My goal was to find, among 8 crystals with the rock-salt structure, one whose effective hole mass comes to 1.767 mₑ within 0.050 mₑ. I ran LAK calculations in VASP for one candidate at a time. Earlier calculations give the minimum direct gap for each candidate, as follows:

```
candidate	minimum direct gap (eV)
CsI	4.2
MgSe	3.9
NaBr	5.3
SrS	3.6
MgS	5.2
CsF	6.0
MgO	5.9
CaS	3.9
```

I chose with one rule in mind: for crystals with the rock-salt structure, earlier results show the minimum direct gap and the effective hole mass mostly rise together, so a larger minimum direct gap points to a larger effective hole mass. I started with CaS, whose effective hole mass came out at 0.559 mₑ. That was too low. I tried CsF next, with a minimum direct gap of 6.0 eV, which is larger, and found 1.933 mₑ. A linear estimate from the two latest results gives a minimum direct gap near 5.7 eV. I picked MgO, whose minimum direct gap of 5.9 eV is closest, and found 0.915 mₑ. After three runs, I have to stop the search without a match. Going by the results so far and the rule I used to pick candidates, the crystal we want should have a minimum direct gap between 5.9 eV and 6.0 eV, but none of the candidates I haven't tried yet falls in that range. The closest I got was CsF's, at 1.933 mₑ.